At which share of Ti replaced by In does TiN (rock salt) have a lattice parameter a of 4.2116 Å? A deviation of up to 0.0200 Å is accepted. The search uses PBEsol calculations run in VASP 6.6.1. Calculations can be performed at 0, 25, 75 and 100 % and at no other setting.

The first run is made at 75 %. It gives 4.5752 Å.

This value is too high. One run does not show which way to go. A second run is therefore made at 0 %. It gives 4.2063 Å. This value is within the tolerance around the target of 4.2116 Å. The search is complete after two runs.